Mean nearest-neighbour distance of InBSb2 (R3m) as a function of pressure

We search for the pressure that brings the mean nearest-neighbour distance of InBSb2 (R3m) to 2.37 Å. The tolerance is 0.01 Å. All runs use PBEsol in GPAW 26.7.0. The settings available for runs are 0, 1.5, 3 and 4.5 GPa, and no others.

The search begins with a run at 0 GPa, which gives 2.42 Å. The value so far is too high. We know that pressure usually brings the atoms closer together. This points to 1.5 GPa as the next setting. It gives 2.40 Å. Not far enough yet. Continuing in the same direction to 3 GPa gives 2.39 Å. The direction was right, the step too short. So we continue to 4.5 GPa. The result is 2.37 Å. This is within the tolerance of the target, 2.37 Å. The search ends here, after four runs.